The aim is to find the biaxial strain in the (001) plane at which Ga5As4P (Imm2) has a density of 5.012 g/cm³ within 0.010 g/cm³, using PBEsol calculations in VASP. Runs are available only at -1.5, 0, +1.5 and +3 %.

The first run, at 0 %, gives 5.098 g/cm³. Because stretching a crystal usually lowers its density, a value that is too high calls for a move toward +3 %. That run gives 4.942 g/cm³. From the last two runs, a straight line places the target at roughly +1.7 %, so the nearest available setting, +1.5 %, is run next and gives 5.016 g/cm³. The run at +1.5 % gives 5.016 g/cm³, which meets the target. In total, three runs were needed.